## Matching a wanted minimum direct gap across crystals that contain lead

The task: find one of 9 crystals that contain lead whose minimum direct gap is 1.638 eV, within 0.100 eV. We calculate candidates one by one with HSE06@PBE in GPAW. Before these calculations we relax all structures with PBE. For all candidates the mean atomic mass is known in advance. Here it is:

| candidate | structure | mean atomic mass (u) |
|---|---|---|
| MgPbS2 | P3m1 | 74 |
| GaPb2SbO6 | P4/mmm | 70 |
| SrZr2PbO6 | Amm2 | 57 |
| BaZr2PbO6 | Amm2 | 62 |
| Nb2Pb2O7 | Fd-3m | 65 |
| CaAl4PbSe8 | P422 | 70 |
| MgPbSeS | P3m1 | 86 |
| In2Pb2O5 | Ima2 | 80 |
| Pb6Te2SeS3 | P2/m | 139 |

For crystals that contain lead, earlier results link the two properties: when the mean atomic mass is higher, the minimum direct gap is mostly smaller. We choose candidates with this in mind.

In2Pb2O5 goes first. It gives 2.365 eV.

We need a lower value, so we move to a higher mean atomic mass. MgPbSeS has 86 u and gives 1.602 eV.

So this crystal is the one we want. The search ends.